# Screening crystals that contain tungsten for a target maximum zone-centre phonon frequency without LO shift

This brief searches 10 crystals that contain tungsten for a maximum zone-centre phonon frequency without LO shift of 217.3 cm⁻¹ within 20.0 cm⁻¹. Candidates are calculated one by one with LDA in the unnamed code.

The table sets out the mean nearest-neighbour distance of every candidate, as known from earlier calculations.

```
candidate  structure  mean nearest-neighbour distance (Å)
WN           WC type                                2.170
Co2W       CdI2 type                                2.429
Ru2W           P-3m1                                2.576
Nb2W       CdI2 type                                2.766
HfWN2          P-6m2                                2.175
WMo2       CdI2 type                                2.699
Zn6WO8         Fm-3m                                2.065
Ta2WN3           R32                                2.188
W3Mo5N8         Pmm2                                2.133
WMoO6         P42_12                                1.808
```

Earlier results suggest that, within crystals that contain tungsten, the maximum zone-centre phonon frequency without LO shift is mostly lower where the mean nearest-neighbour distance is larger. This informs the next choice.

The first candidate is W3Mo5N8, with a maximum zone-centre phonon frequency without LO shift of 625.4 cm⁻¹. Too high, so the search moves to a larger mean nearest-neighbour distance and takes Ru2W, with 2.576 Å. The result is 216.8 cm⁻¹. The result is close enough to the target, and the search among crystals stops here.